### Density of states near the Fermi level target across crystals of space group R-3m

Goal: among 8 crystals of space group R-3m, find one with a density of states near the Fermi level of 0.165 states/eV per atom, within 0.010 states/eV per atom. Density of states near the Fermi level is calculated one candidate at a time with PBE+U in VASP. All structures were relaxed with PBEsol before these calculations. The table lists the known mean atomic mass of each candidate.

| candidate | mean atomic mass (u) |
|---|---|
| Cr2SeO | 49.74 |
| GaTlSe2 | 108.01 |
| Ti2CO | 30.94 |
| Fe2SeO | 51.66 |
| InAg3O2 | 78.40 |
| Cd2SeO | 79.95 |
| Mn2SeO | 51.21 |
| InCu3O2 | 56.24 |

Guide for the selection: in earlier results for crystals of space group R-3m, mean atomic masses and densities of states near the Fermi level mostly move in opposite directions.

Run 1, InCu3O2: 0.069 states/eV per atom. This lies below the target. A crystal with a lower mean atomic mass is tried next: Mn2SeO, at 51.21 u. The result is 0.173 states/eV per atom. This crystal meets the target within tolerance. The search stops here.